Among 10 films that contain lithium, which one has a band gap of 3.473 eV, within 0.100 eV? I find out with PBEsol calculations in VASP, one crystal at a time. From earlier calculations I already know the mean nearest-neighbour distance of every candidate:

| candidate | crystal structure | film | mean nearest-neighbour distance (Å) |
|---|---|---|---|
| Li5Al9Ga6(111) | – | 12 Å, Ga at the surface | 2.807 |
| LiAgTe(110) | half-Heusler | 9.2 Å | 2.753 |
| LiMoO2(11-20) | R-3m | 4.1 Å | 2.005 |
| Li2GeO3(110) | Cmc2_1 | 14.3 Å | 1.792 |
| Li2S(110) | antifluorite | 4.0 Å | 2.362 |
| NaLiAl2O4(010) | C2/m | 5.7 Å | 1.861 |
| Li2ZrF6(10-10) | P-31m | 8.6 Å | 1.946 |
| LiMgPtSn(110) | F-43m | 4.5 Å | 2.679 |
| LiCrPBr(11-20) | P3m1 | 7.0 Å | 2.343 |
| NaLiGaPTe(110) | – | 10 Å, Na at the surface | 2.524 |

To pick candidates, I rely on what earlier results show for films that contain lithium: those with a larger mean nearest-neighbour distance mostly have a smaller band gap.

1. My first calculation is for LiCrPBr(11-20), which gives 0.170 eV.
2. The result is below the target. I therefore choose Li2GeO3(110), with a smaller mean nearest-neighbour distance of 1.792 Å, and get 3.404 eV.

With this result I have found the crystal I was looking for.